ZrHf2TaO8 (Pmm2): adjusting biaxial strain in the (001) plane to reach a wanted volume per atom

We want to find the biaxial strain in the (001) plane at which ZrHf2TaO8 (Pmm2) has a volume per atom of 11.16 Å³, within 0.02 Å³. The runs are done with MACE-MPA-0, using MACE. It is worth stating the constraint explicitly: the only settings available for runs are -1, -0.5, 0, +0.5 and +1 %.

At +1 %, the starting point, the result is 11.40 Å³. The value so far is too high. Since stretching a crystal usually gives it more volume, the next setting should lie on the side this indicates, and so we take +0.5 %, which gives 11.32 Å³. From a linear estimate based on the last two runs, the target should lie near -0.50 %. The run at -0.5 %, as close as the settings allow, gives 11.15 Å³. This result is within the tolerance, so the search is finished.